Using UPET 0.3.1 with PET-OMat-S+D3(BJ), we determined which share of Cd replaced by Hg brings the formation energy of Cd4Te3Se (Cm) to -0.14 eV/atom, allowing a deviation of 0.02 eV/atom. Runs are available at 0, 25, 50, 75 and 100 % and at no other settings.

The initial setting of 0 % results in -0.39 eV/atom. Since the first run was made at an extreme setting and the value obtained was too low, the remaining settings all lie on one side. Of these, 25 % is the next, and it gives -0.32 eV/atom. The last two values, joined by a straight line, point to about 89 %. Since 100 % is the closest available setting, it was used next and gives -0.09 eV/atom. From the last two runs, a linear estimate puts the target at approximately 84 %. At 75 %, the closest available setting, the value is -0.17 eV/atom. Neither 75 % nor 100 %, which are neighbours among the available settings, gives a result within the tolerance, although the target of -0.14 eV/atom lies between the two. The closer is 75 %, at -0.17 eV/atom. A straight-line estimate between the two results places the target at approximately 84 %.

A full record of the runs, in the order in which they were made, is given below.

| share replaced (%) | formation energy (eV/atom) |
|---|---|
| 0 | -0.39 |
| 25 | -0.32 |
| 100 | -0.09 |
| 75 | -0.17 |